### Screening crystals that contain gallium for a chosen band gap

Among 11 crystals that contain gallium, I looked for one with a band gap of 1.7 eV (within 0.1 eV), calculating the candidates one after another with optB88-vdW in SIESTA 5.4.2. From earlier calculations, the volume per atom of each candidate is already known:

```
candidate    structure  volume per atom (Å³)
YAlGaN3           C2/m                11.172
GaInAs2          P-4m2                26.907
La3GaIn4        I4/mcm                29.027
Al2GaInN4           Pm                12.264
GaIn3Te2S2        P3m1                30.849
Mg2VGaP4           I-4                22.731
Sc2GaInO6           R3                11.787
GaAlN2            P3m1                11.304
AlGa2P3           P3m1                21.329
AlGa3In2As6         Cm                25.877
GaInBi2           P3m1                37.047
```

Among crystals that contain gallium, earlier results indicate that a larger volume per atom usually goes with a smaller band gap. That trend is used to guide the search. The search begins with AlGa2P3, for which the band gap is 1.4 eV. The result is too low, so a crystal whose volume per atom is smaller comes next. That is Al2GaInN4 (12.264 Å³), which gives 1.7 eV. That matches the target of 1.7 eV, and the search ends after two runs.